### Biaxial strain in the (110) plane as a route to a target volume per atom in NbP (I4_1md)

This search looks for the biaxial strain in the (110) plane at which the volume per atom of NbP (I4_1md) equals 15.788 Å³, to within 0.040 Å³. All runs are done with PET-MAD-S 1.6 in UPET. A run can be set up at -1.5, -0.75, 0, +0.75 and +1.5 %, but not at any other setting.

The first run, at 0 %, gives 15.993 Å³.

The current result is too high, and stretching a crystal usually gives it more volume. The search therefore continues with -0.75 %, which gives 15.803 Å³.

That meets the target within the tolerance, so the search finishes with two runs.